### Selecting among point defects in crystals that contain antimony by change in volume per atom

Among 11 point defects in crystals that contain antimony, one is sought whose change in volume per atom is -1.92 %, within 0.10 %. Each candidate is calculated in turn, using PET-OMAD-S in UPET 0.3.1. The following table collects known values. It lists the distance to the site's neighbours of each candidate, as found in earlier calculations.

| candidate | crystal structure | defect | mean distance to neighbours (Å) |
|---|---|---|---|
| Ga2InSb3 | P3m1 | Sn-doped, cell of 24 atoms | 2.80 |
| Y3Au3Sb4 | I-43d | 16.7% Hg | 2.95 |
| AlGa2InSb4 | Pmm2 | 6.25% Ge | 2.53 |
| Ni3Cu3Sb2 | P-4m2 | 12.5% Si | 2.54 |
| Al4InSbAs4 | Imm2 | Zn-doped, cell of 30 atoms | 2.53 |
| ScNi2Sb | Heusler | Ga-doped, cell of 32 atoms | 2.58 |
| AuSb2 | Pa-3 | P-doped, cell of 24 atoms | 2.56 |
| CaZn2Sb2 | P-3m1 | Sr-doped, cell of 30 atoms | 3.24 |
| PtSb | NiAs type | Au-doped, cell of 32 atoms | 2.81 |
| AlGa2Sb2As | P3m1 | Ge-doped, cell of 24 atoms | 2.44 |
| Nb6AlSb | Pm-3 | 12.5% Pb | 2.98 |

Earlier work on point defects in crystals that contain antimony gives a rule. A larger distance to the site's neighbours mostly means a larger change in volume per atom. The search follows this rule.

The search starts with Sn-doped Ga2InSb3. It gives 0.21 %. This is too high. So the next candidate should have a smaller distance to the site's neighbours. It is Ge-doped AlGa2Sb2As, with a distance to the site's neighbours of 2.44 Å. It gives -1.84 %. The value is close enough to -1.92 %. This crystal is therefore the answer.